## Matching a desired defect formation energy across point defects in crystals that contain niobium

The aim is to identify one of 14 point defects in crystals that contain niobium with a defect formation energy of 1.737 eV, accurate to 0.200 eV, and r2SCAN calculations in VASP are carried out candidate by candidate.

As a starting point, the outward shift of the neighbours of every candidate is available from earlier calculations, and these values are given in the following table.

```
candidate	crystal structure	defect	mean outward shift of neighbours (Å)
KNbO3	R3m	O vacancy, cell of 34 atoms	0.24
Ti3NbO8	Cmmm	O vacancy (site 2 of 3), cell of 23 atoms	0.35
Nb2CN	Imma	C vacancy (site 2 of 2), cell of 31 atoms	0.02
NbW4	I4/mmm	W vacancy (next to 8 W), cell of 24 atoms	-0.04
TaNbV2O8	Cmm2	O vacancy (site 1 of 4), cell of 23 atoms	0.09
NbSi3C4	P3m1	Si vacancy (site 1 of 3), cell of 31 atoms	0.25
Nb3CN2	Immm	Nb vacancy (site 1 of 2), cell of 29 atoms	0.05
NbAlWC	P6_3mc	Al-on-W antisite, cell of 32 atoms	-0.02
TaNbN	P31m	N vacancy (site 1 of 2), cell of 26 atoms	0.01
HfTaNb2N4	P3m1	Nb vacancy (site 2 of 2), cell of 31 atoms	0.06
Ti5Nb3Si8	Cmmm	Nb vacancy (next to 2 Nb, 8 Si and 2 Ti), cell of 31 atoms	-0.12
Nb2Mo2Si5Ge3	Amm2	Ge vacancy (site 3 of 3), cell of 35 atoms	0.00
Ta2NbVC4	Pmm2	Nb-on-C antisite (site 4 of 4), cell of 32 atoms	0.22
Ti2NbAl9	C2/m	Al vacancy (site 4 of 4), cell of 23 atoms	-0.01
```

Since earlier results for point defects in crystals that contain niobium show that those with a larger outward shift of the neighbours mostly have a higher defect formation energy, the outward shift of the neighbours of each candidate offered a guide to where its defect formation energy would lie.

The first calculation, for the Nb-on-C antisite in Ta2NbVC4, returns 4.994 eV.

The value lies above the target, which points to a candidate whose outward shift of the neighbours is smaller. For the N vacancy in TaNbN, with 0.01 Å, the result is 3.642 eV.

Too high a result leads next to the Nb vacancy in Ti5Nb3Si8, whose outward shift of the neighbours of −0.12 Å is smaller, and the calculation gives 1.834 eV.

This value matches the target of 1.737 eV within the tolerance, so this crystal is the one sought.